**The work function of Ag3Pd (P-6m2) as a function of thickness of a film with (11-20) faces: work so far**

For Ag3Pd (P-6m2), the task is to tune the thickness of a film with (11-20) faces until the work function is 4.372 eV, within 0.008 eV. Each setting is calculated with PBEsol in Quantum ESPRESSO. The setup allows runs at 4.2, 5.6, 7.1 and 8.5 Å only, and nothing in between.

The search begins at 7.1 Å, with a result of 4.401 eV.

That is too high, and one run does not tell us which way to go, so we made a second run at 5.6 Å. It gives 4.402 eV.

That moved away from the target, so we turned around and ran 8.5 Å, which gives 4.370 eV.

The value is within the tolerance, and we stopped the search at this point, after three runs in total.